The lattice parameter a of TiNbGe4 (F222) depends on the pressure. Using r2SCAN in GPAW 26.7.0, we search for the setting that brings it to 4.819 Å, within 0.010 Å. Each run must use one of the following settings: 0, 5, 10 and 20 GPa.

The first run, at 0 GPa, gives 5.012 Å. It is known that pressure usually shortens the lattice parameters. With the present value too high, the search therefore continues with 10 GPa, and the result is 4.901 Å. According to a straight line through the last two points, the target lies at roughly 17.4 GPa. At 20 GPa, the nearest available setting, the value is 4.818 Å. The result falls within the tolerance, and the search stops after three runs.